The target is a density of 5.86 g/cm³, with a tolerance of 0.10 g/cm³, among 12 crystals that contain sodium. Each candidate is calculated in turn with PBE in VASP. Below, each candidate is shown with its mean atomic mass, which is available in advance.

```
candidate   structure  mean atomic mass (u)
Na3PSe4         I-43m                    52
NaLi4F5          R-3m                    15
NaZnAs         P4/nmm                    54
Cs2NaMnF6       Fm-3m                    46
BaNaIn3P4       P-43m                    70
KNaLi2Se2        P4mm                    39
NaBiP2Se6        P2_1                    77
Na5Ag3O4       I4/mmm                    42
NaEuCd2        P4/mmm                   100
NaNbO2           R-3m                    37
BaNaLi4Si2     P2_1/m                    31
Na2MnZnAs2      P-4m2                    53
```

Guided by earlier results for crystals that contain sodium, the search assumes that a higher mean atomic mass mostly means a higher density.

1. A first calculation for Na3PSe4 yields a density of 3.44 g/cm³.
2. The result falls short of the target. Moving to a higher mean atomic mass, the next candidate is NaEuCd2 (100 u), which gives 5.80 g/cm³.

With this result, the search has found its crystal.